### Finding the biaxial strain in the (11-20) plane that gives Si2GeC (P3m1) a target volume per atom

At what biaxial strain in the (11-20) plane does Si2GeC (P3m1) reach a volume per atom of 15.12 Å³, within 0.02 Å³? I worked it out with PET-OMat-S calculations in UPET. My runs are limited to -0.8, 0, +0.8 and +1.6 %, with nothing in between.

First I tried 0 %. That gives 15.23 Å³.

So far the value is too high. We know that stretching a crystal usually gives it more volume, so the next setting I tried was -0.8 %. It gave 15.11 Å³. This is close enough to 15.12 Å³, so no further runs were needed.